Using VASP 6.6.1 with PBEsol, runs for LaYAl2O6 (I-42m) at different values of biaxial strain in the (001) plane are made until the band gap comes within 0.010 eV of 3.524 eV. Runs can be done at -0.8, 0, +0.8 and +1.6 % only.

The search starts at 0 %, which gives 3.605 eV.
That is too high, and one run does not show which way to move, so a second run goes at +1.6 %. It gives 3.721 eV.
From the last two runs, a linear estimate gives roughly -1.12 %. The closest setting that can be run is -0.8 %, and it yields 3.526 eV.
This meets the tolerance. Search finished.